This record follows a search for the biaxial strain in the (0001) plane that brings the volume per atom of SiGe (wurtzite) to 23.48 Å³, within 0.07 Å³. All runs used PBE in VASP. Calculations are available only at the following settings: 0, +1.2, +2.4 and +3.6 %.

At 0 %, the first run gives 22.10 Å³. We know that stretching a crystal usually gives it more volume. With the value too low, the next run uses +2.4 % and gives 23.03 Å³. From a linear estimate based on the last two runs, the target should lie at about +3.6 %. Running at +3.6 %, the closest available setting, gives 23.49 Å³. That is close enough to the target of 23.48 Å³, and the search ends after three runs.